**Locating the strain along [110] under uniaxial stress that yields a desired maximum zone-centre phonon frequency without LO shift for Na2LiAlH6 (Fm-3m)**

For Na2LiAlH6 (Fm-3m), we vary the strain along [110] under uniaxial stress until the maximum zone-centre phonon frequency without LO shift matches 1646.84 cm⁻¹ to within 2.00 cm⁻¹, calculated with PBEsol in VASP. Calculations are available only at -2, -1, 0, +1 and +2 %.

The search begins at -2 %, with a result of 1664.68 cm⁻¹.

The opening run at the edge of the range produced a value that is too high. With one side excluded, the search continues at 0 %, which yields 1647.37 cm⁻¹.

This lies within the tolerance, and the search ends after two runs.